At which biaxial strain in the (001) plane does the volume per atom of Si3Ge4Sn (Pmm2) reach 22.0 Å³, within 0.1 Å³? To answer this, we ran r2SCAN calculations in VASP. Keep in mind that results exist only at -4.5, -3, -1.5 and 0 %.

The first run, at 0 %, gives 22.9 Å³. The value so far is too high. Since stretching a crystal usually gives it more volume, the next setting to try is −3 %, which gives 22.0 Å³. This lands within the tolerance around the target of 22.0 Å³, so no further runs are needed.